This record asks which of 11 crystals that contain arsenic has a longitudinal speed of sound of 4.110 km/s, to within 0.100 km/s. The longitudinal speed of sound is calculated for one candidate at a time with PET-MAD-S 1.6 in UPET 0.3.1.

Previous calculations supply the volume per atom of each candidate, shown in the table that follows.

```
candidate            volume per atom (Å³)
BeHgSn2As4 (I-4)                   25.202
Al2Ga2SbAs3 (R3m)                  24.323
Ga4Sb2AsP (Pm)                     24.945
KSr2AsI2 (P-6m2)                   38.106
TaNbAs2 (Imm2)                     17.466
AlIn2As2P (I-4m2)                  25.578
Al2In3Sb3As2 (Imm2)                29.835
Al4SbAsP2 (Cm)                     23.202
B3AsPN (P3m1)                      10.456
Sr2Pb2Bi2AsCl3 (Cm)                31.936
GaInBiAs (Pmm2)                    30.127
```

Among crystals that contain arsenic, a larger volume per atom has mostly gone with a lower longitudinal speed of sound in earlier results. The search used this as a guide.

First candidate: GaInBiAs, 3.497 km/s. To bring the value up, a candidate with a smaller volume per atom is needed. AlIn2As2P, whose volume per atom is 25.578 Å³, gives 4.717 km/s. Draw a straight line through the last two results. It reaches the target near a volume per atom of 27.841 Å³. The closest remaining candidate is Al2In3Sb3As2 (29.835 Å³), and it gives 4.121 km/s. The search ends with this crystal, whose result is within the tolerance.